We ask at which strain along [001] under uniaxial stress the volume per atom of Al4SbAsP2 (Pmm2) reaches 23.34 Å³, within 0.01 Å³, and answer this with SevenNet-0 calculations in SevenNet. Runs are available at -1.5, 0, +1.5 and +3 % and at no other settings.

At 0 %, the starting point, the result is 23.25 Å³.
The value so far is too low. Since stretching a crystal usually gives it more volume, the next run moved to +1.5 %, which gave 23.34 Å³.
That result lies within the tolerance, and no further runs were needed. The search took two runs in total.